We search 8 crystals of space group P6_3/mmc that contain antimony for a formation energy of -0.1281 eV/atom, within 0.0300 eV/atom. Each candidate is calculated in turn with PET-MAD-S 1.6 in UPET.

The table below gives the volume per atom of every candidate. These values come from earlier calculations.

```
candidate  volume per atom (Å³)
SrCuSb                    26.08
LiBeSb                    19.71
Li2MgSb                   21.70
CaCuSb                    23.42
Hf3Sb                     21.29
MgCuSb                    20.50
PtSb                      24.63
BaCuSb                    29.22
```

Among crystals of space group P6_3/mmc that contain antimony, earlier results link a larger volume per atom to a lower formation energy in most cases. This guides the search.

The search begins with BaCuSb, which gives a formation energy of -0.8583 eV/atom. Too low. The next candidate should have a smaller volume per atom. Li2MgSb, at 21.70 Å³, gives -0.4190 eV/atom. This lies below the target. We therefore try MgCuSb, whose volume per atom is smaller, at 20.50 Å³. Its result is -0.1452 eV/atom. This is the crystal that was sought.